# Determination of the pressure that sets the lattice parameter b of In2Ag9Au (Cmmm)

This search looks for the pressure that gives In2Ag9Au (Cmmm) a lattice parameter b of 17.51 Å, allowing 0.03 Å. All runs are done in VASP with PBE. Only the settings 0, 3, 6 and 12 GPa are accessible to the calculations.

The first run, at 12 GPa, gives 17.24 Å. 6 GPa is chosen next because the value so far is too low and pressure usually shortens the lattice parameters. It gives 17.51 Å. This is within the tolerance of the target, and the search stops after two runs.